Selecting one of the films with (110) faces by its electron affinity

The aim was to find, among 13 films with (110) faces, a crystal whose electron affinity is 3.5 eV to within 0.1 eV. Each candidate was calculated separately using RPBE in GPAW 26.7.0. The crystal structures had been relaxed with PBE before these calculations. From earlier calculations, the band gap is already available for all candidates:

\begin{tabular}{lrrr}
\hline
candidate & crystal structure & film & band gap (eV) \\
\hline
Mg5Zn2O7(110) & – & 10 Å, Zn at the surface & 1.196 \\
Ga2AsP(110) & Pmc2\_1 & 6.9 Å & 1.477 \\
BeS(110) & zinc blende & 12.1 Å & 4.444 \\
SiC(110) & zinc blende & 9.3 Å, H-capped & 2.102 \\
ZrSnSe4(110) & Imma & 5.4 Å & 0.678 \\
SiSn(110) & zinc blende & 10.7 Å, H-capped & 1.110 \\
AlCuTe2(110) & I-42d & 10.8 Å & 0.988 \\
CsKF2(110) & P4/mmm & 11.7 Å & 4.285 \\
AlAs(110) & zinc blende & 22.3 Å & 1.045 \\
MgO(110) & – & 10 Å, Mg at the surface & 2.113 \\
SiGeO4(110) & C222\_1 & 5.1 Å & 4.404 \\
SnPbTe2(110) & P4/mmm & 16.2 Å & 0.372 \\
NaAgO(110) & half-Heusler & 4.0 Å & 0.742 \\
\hline
\end{tabular}

The choice of the next candidate is guided by earlier results for films with (110) faces, in which a larger band gap mostly coincided with a smaller electron affinity.

1. The calculation for AlCuTe2(110), the first candidate, gives 4.0 eV.
2. That is too high, so the next candidate should have a larger band gap: Ga2AsP(110), at 1.477 eV. It gave 3.5 eV.

This crystal is accordingly the one that was being looked for, and no further candidates need to be examined.